Volume per atom of Al5As2P3 (I-4m2) tuned by biaxial strain in the (110) plane

The question was at which biaxial strain in the (110) plane the volume per atom of Al5As2P3 (I-4m2) came to 21.20 Å³, within 0.02 Å³. This was answered by GFN1-xTB calculations in tblite 0.8.0. The runs were limited to -2.25, -1.5, -0.75 and 0 %. No other settings were possible.

The first run, at 0 %, gave 21.49 Å³. So far the result was too high. It is known that stretching a crystal usually gives it more volume. On that basis −0.75 % was chosen next. It gave 21.34 Å³. Fitting a straight line to the last two runs gave about −1.45 %. The closest setting on hand, −1.5 %, was run next and gave 21.19 Å³. That met the target within the tolerance. The search was closed after three runs.